This record follows a search for the thickness of a film with (110) faces that brings the ionisation energy of SrCl2 (fluorite) to 6.454 eV, within 0.002 eV. All runs used r2SCAN in VASP 6.6.1. Calculations are available only at the following settings: 7.3, 12.2, 17.1 and 22 Å.

The search begins with a run at 12.2 Å. The result is 6.426 eV. That is too low, and one run alone does not show which way to go, so a second run is made at 7.3 Å. It gives 6.257 eV. Wrong direction. The next run is on the other side, at 17.1 Å, and gives 6.455 eV. With 6.455 eV at 17.1 Å, the target of 6.454 eV is met, after three runs.